### Choosing the share of Cl replaced by Br that gives ZrHfCl6 (P-31m) its target formation energy

The formation energy of ZrHfCl6 (P-31m) is to be brought to -1.66 eV/atom, within 0.01 eV/atom, by choosing the share of Cl replaced by Br. Each run is a rev-vdW-DF2 calculation in Quantum ESPRESSO. We may carry out runs at 0, 16.7, 66.7 and 83.3 % and at no intermediate or additional settings.

A first calculation at 16.7 % yields -1.86 eV/atom. Too low, but the direction cannot be judged from one point. A second run at 66.7 % gives -1.72 eV/atom. Linearly, the target would lie at about 88 %. The closest setting available is 83.3 %. It gives -1.67 eV/atom. This is within the tolerance of the target, so the search ends here.